# Looking through crystals that contain tin for a given Debye temperature

The goal is a Debye temperature of 264.7 K, with a tolerance of 20.0 K, among 9 crystals that contain tin. We work through them one by one with MACE-MPA-0 calculations in MACE 0.3.16. The mean atomic mass of every candidate is known in advance, so here it is.

| candidate | structure | mean atomic mass (u) |
|---|---|---|
| Si2GeSnO8 | P-1 | 31.3 |
| Sn4Se7S | R3m | 88.3 |
| Li2SnPb | P4/mmm | 84.9 |
| Mg2SiSnN4 | Pc | 31.4 |
| Sn4S7O | R3m | 59.6 |
| Co3Cu3Sn2 | R-3m | 75.6 |
| PtSi5SnC5 | P3m1 | 42.9 |
| Sr3Ta2SnO9 | P4/mmm | 59.2 |
| Ge3Sn3N8 | R-3m | 49.0 |

Among crystals that contain tin, a higher mean atomic mass has mostly gone with a lower Debye temperature in earlier results, so we can use the mean atomic mass as a guide.

1. So we try Si2GeSnO8 first, and the Debye temperature is 804.3 K.
2. The result is above the target, so we pick a crystal with a higher mean atomic mass, namely Li2SnPb at 84.9 u, and get 176.0 K.
3. A straight line through the last two results puts the target at a mean atomic mass of about 77.3 u. Of the crystals left, Co3Cu3Sn2 comes nearest with 75.6 u, and it gives 267.3 K.

So this crystal is the match, and the search ends after three runs.